Task: find the biaxial strain in the (0001) plane at which GaS (R-3m) has a volume per atom of 21.046 Å³ (tolerance 0.070 Å³). Method: PBE+D3(BJ), in GPAW. The admissible settings are -2.4, -1.2, 0, +1.2 and +2.4 %, and no others.

Starting at +2.4 %: 22.515 Å³. Result so far: too high. Known relation: stretching a crystal usually gives it more volume. Next setting accordingly: +1.2 %. Value: 22.155 Å³. The last two runs, joined by a straight line, put the target near -2.5 %. Run at -2.4 %, the closest available: 21.021 Å³. This is close enough to the target, and the search ends here after three runs.